We look for the pressure that gives ZnHgS2 (P3m1) a volume per atom of 20.11 Å³, within 0.09 Å³, using LDA calculations in VASP. For this exercise, the available settings are limited to 0, 2, 4, 6 and 8 GPa.

The search begins at 0 GPa, which gives 21.58 Å³.
So far the result is too high, and it is known that pressure lowers the volume per atom. The search therefore continues with 4 GPa and obtains 20.53 Å³.
From a linear estimate based on the last two runs, the target lies near 5.6 GPa. The closest setting we can use is 6 GPa, giving 20.10 Å³.
This result lies within the tolerance, and the search ends here.

In the table that follows, the runs described above are given in the same order as they were run.

```
pressure (GPa)  volume per atom (Å³)
0                              21.58
4                              20.53
6                              20.10
```